# Step by step: setting the density of states near the Fermi level of TiSi2 (Cmcm) with the thickness of a film with (001) faces

We look for the thickness of a film with (001) faces at which TiSi2 (Cmcm) has a density of states near the Fermi level of 0.74 states/eV per atom. A result within 0.02 states/eV per atom of this counts as a match. All runs use PBE in Quantum ESPRESSO. The settings available to us are limited to 3.6, 5.4, 7.2 and 8.9 Å, so the search has to stay within these values.

To start, we run the calculation at 7.2 Å. It gives 0.46 states/eV per atom. We are too low so far. A single run does not show which way to go, so a second run at 8.9 Å is needed. It gives 0.36 states/eV per atom.

That step moved us away from the target. So we turn around and try 5.4 Å, on the other side, which gives 0.51 states/eV per atom. The value moved toward the target without reaching it. The next run goes further, to 3.6 Å, and gives 0.75 states/eV per atom. This is within the tolerance, so we stop. In total the search needed four runs.

The table below lists every run described above, in the order in which it was made.

| thickness (Å) | DOS within 0.2 eV of the Fermi level (states/eV per atom) |
|---|---|
| 7.2 | 0.46 |
| 8.9 | 0.36 |
| 5.4 | 0.51 |
| 3.6 | 0.75 |